In this part I wanted to find out at which biaxial strain in the (100) plane the density of states near the Fermi level of ZrNb7 (P2/m) reaches 1.51 states/eV per atom, within 0.01 states/eV per atom. To answer this I ran calculations with PBEsol in Quantum ESPRESSO 7.5. I could only run the calculations at -2.25, -1.5, -0.75 and 0 %.

My first run, at 0 %, gave 1.56 states/eV per atom. The starting setting was already at the limit of the range, and the value was too high, so only one direction was left to search. The run with −1.5 % gave 1.51 states/eV per atom. Because this result is within the tolerance of the target, I did not need any further runs.